Question: which of 12 crystals of space group Cm has a Debye temperature of 562.99 K, within 20.00 K? The Debye temperature is calculated for one candidate at a time with PBEsol in the unnamed plane-wave code.

Earlier calculations give the volume per atom for every candidate, as listed below.

| candidate | volume per atom (Å³) |
|---|---|
| ZnHg3Te2SeS | 28.8 |
| B4AsP3 | 12.0 |
| ScAlIn2N4 | 13.8 |
| AlGa3P2N2 | 15.2 |
| Sc2GaIn2N5 | 11.4 |
| Cd6SeS5 | 25.2 |
| CdCu2PbTeS3 | 23.5 |
| ZrHfGe2O8 | 12.7 |
| TaNbAl2O8 | 11.8 |
| Ge7Sn | 24.2 |
| Ga3InP4 | 21.4 |
| Zr4SiGe7 | 17.6 |

Earlier results for crystals of space group Cm show that those with a larger volume per atom mostly have a lower Debye temperature. This guides the choice of candidates.

Starting with Ge7Sn gives a Debye temperature of 314.37 K. The value is below target. A smaller volume per atom should help, so Zr4SiGe7 (volume per atom 17.6 Å³) was run next and gives 432.79 K. That is too low, so a crystal with a smaller volume per atom is next: ScAlIn2N4, with a volume per atom of 13.8 Å³. It gives 451.79 K. Next, Sc2GaIn2N5, picked for its smaller volume per atom of 11.4 Å³ because the last value was too low. It returns 587.61 K. From the last two results, a linear estimate calls for a volume per atom of roughly 11.8 Å³. Next is TaNbAl2O8, with 11.8 Å³, returning 565.64 K. The crystal meets the requirement, so no further candidates are checked. Total: five runs.